I used PET-MAD-S 1.6 in UPET 0.3.1 to find which of 10 aluminium-doped crystals that contain phosphorus reaches a substitution energy of -0.814 eV. The tolerance was 0.040 eV, and each run covered one candidate. I looked up the change in volume per atom for each candidate in earlier calculations. The table below lists them.

| candidate | crystal structure | defect | change in volume (%) |
|---|---|---|---|
| Ga2AsP | Cm | Al-doped, +2% biaxial strain in the (010) plane, cell of 32 atoms | 0.02 |
| Li4Zn4As3P | P-43m | Al-doped, cell of 24 atoms | 0.70 |
| Mg3AsP | Pmm2 | Al-doped, cell of 30 atoms | -0.72 |
| Li4Zn4AsP3 | P-43m | Al-doped, cell of 24 atoms | 0.43 |
| Mg2SnPCl3 | P4/mmm | Al-doped, cell of 28 atoms | -3.27 |
| ZnSnAsP | Pmm2 | Al-doped, cell of 32 atoms | 0.48 |
| LiNi2P2 | I4/mmm | Al-doped, cell of 25 atoms | 0.36 |
| Nb2Cd3P4 | P-43m | Al-doped, cell of 36 atoms | -0.98 |
| ZnGeAsP | R3m | Al-doped, cell of 28 atoms | 0.71 |
| Mg2CdAsP | P3m1 | Al-doped, cell of 30 atoms | -0.83 |

For aluminium-doped crystals that contain phosphorus, earlier results link the two properties. Those with a larger change in volume per atom mostly have a higher substitution energy. I picked candidates on that basis.

The first candidate is Al-doped ZnSnAsP. Its substitution energy comes out as -0.338 eV.

Too high, so I picked Al-doped Ga2AsP, whose change in volume per atom is smaller at 0.02 %. Its result is -0.390 eV.

That is too high. So the next candidate has a smaller change in volume per atom: Al-doped Mg3AsP, at -0.72 %. It gives 0.127 eV.

Al-doped Mg3AsP took the result further from the target. That shows the change in volume per atom is only a rough guide. Since the value is too high, Al-doped Nb2Cd3P4 is tried next, having a smaller change in volume per atom of -0.98 %. It yields -0.799 eV.

This is the one. The search among the crystals stops here.